To find a crystal among 13 crystals of space group P3m1 with a mean nearest-neighbour distance of 1.9370 Å (within 0.0300 Å), I calculated candidates one at a time using PBEsol in Quantum ESPRESSO. Below is the mean atomic mass of each candidate, which is known in advance.

```
candidate,mean atomic mass (u)
Hf2TaSi3C6,58
GeSn4C,93
GaIn2AsN2,67
InBSbAs,81
Zn7CdTe2S6,64
Ir3Mo7,125
YGa2N3,45
MgSiSbN,47
Hg2Sb2Te5,143
TiTaMoP3,70
Ni5Pt3Si4,83
Ga3AsN4,43
AlGaTlP3,66
```

Going by earlier results for crystals of space group P3m1, those with a higher mean atomic mass mostly have a larger mean nearest-neighbour distance. This guides which one to try. The first candidate is MgSiSbN, and its mean nearest-neighbour distance comes out as 2.0403 Å. That is too high, so a crystal with a lower mean atomic mass comes next: Ga3AsN4, whose mean atomic mass is 43 u. It gives 1.9570 Å. It falls within the tolerance, so the crystal has been found.